To establish the pressure that gives Sc2TaVAl2As2 (Pm) a mean nearest-neighbour distance of 2.583 Å, within 0.002 Å, a series of PBEsol calculations is run in VASP 6.6.1. Calculations are available only at 0, 1.5, 3 and 6 GPa.

The search begins at 6 GPa, where the result is 2.547 Å. Pressure usually brings the atoms closer together, as is known. As the value so far is too low, the search continues with 3 GPa, which produces 2.564 Å.

The last two results, joined by a straight line, point to about -0.4 GPa. The nearest available setting is used, at 0 GPa, and gives 2.583 Å. This lies within the tolerance, and no further runs are required.